I wanted to find which of 11 crystals of space group P2_1/c has a formation energy of -0.871 eV/atom, within 0.100 eV/atom, calculating the formation energy for one candidate at a time with PBE in GPAW.

I start from the volume per atom of the candidates, which earlier calculations have already determined. The values are listed below.

```json
[
  {"candidate": "MgGeN2", "volume per atom (Å³)": 12.786},
  {"candidate": "SrCa2MgSi2", "volume per atom (Å³)": 27.464},
  {"candidate": "CsGaSe3", "volume per atom (Å³)": 35.611},
  {"candidate": "HfO2", "volume per atom (Å³)": 11.831},
  {"candidate": "SnSiO4", "volume per atom (Å³)": 10.139},
  {"candidate": "Sn2O3", "volume per atom (Å³)": 14.451},
  {"candidate": "CuP2", "volume per atom (Å³)": 16.439},
  {"candidate": "Pb2O3", "volume per atom (Å³)": 16.199},
  {"candidate": "BaGa2As2", "volume per atom (Å³)": 26.864},
  {"candidate": "SnPSe3", "volume per atom (Å³)": 27.181},
  {"candidate": "Sr2ZrHfO6", "volume per atom (Å³)": 14.047}
]
```

Earlier results for crystals of space group P2_1/c show that those with a larger volume per atom mostly have a higher formation energy. I use this to guide the choice.

I began with CuP2, whose formation energy I calculated as -0.139 eV/atom. Since the value exceeds the target, I took HfO2, whose volume per atom is smaller at 11.831 Å³. The result was -3.468 eV/atom. From a straight line through the last two results, the target lies at a volume per atom of about 15.426 Å³. The run for Pb2O3, the nearest remaining candidate at 16.199 Å³, gave -0.963 eV/atom. That matches the target of -0.871 eV/atom within the tolerance, so this is the crystal I was after.